For CdTe (wurtzite), we want a volume per atom of 34.3 Å³ (within 0.1 Å³) and ask which biaxial strain in the (10-10) plane gives it. Calculations with LDA in CP2K 2026.2 were used to find out. The runs were limited to 0, +1, +2 and +3 %, so no other settings were available to us.

The run at 0 % comes out at 33.6 Å³.

Our current value is too low. From physics we expect that stretching a crystal usually gives it more volume. Following that, we chose +2 %, and it gave 34.2 Å³.

This is close enough to 34.3 Å³, and we are done after two runs.